Which strain along [100] under uniaxial stress brings the density of MgCd3Se4 (Amm2) to 4.801 g/cm³, within 0.004 g/cm³, can be answered with PBE calculations in VASP, and that is what was done here. We can run the calculation at -3, -1.5, 0, +1.5 and +3 % and at no other setting.

The first run, at 0 %, gives 4.839 g/cm³. At this point the result is too high. We know that stretching a crystal usually lowers its density, so the search moves to +1.5 %, and that run gives 4.817 g/cm³.

A straight line through the last two runs reaches the target at about +2.6 %. The nearest available setting is +3 %, which gives 4.799 g/cm³. The result is within the tolerance, which ends the search after three runs.

Putting the runs together in the order they were made gives the following table.

| strain (%) | density (g/cm³) |
|---|---|
| 0 | 4.839 |
| 1.5 | 4.817 |
| 3 | 4.799 |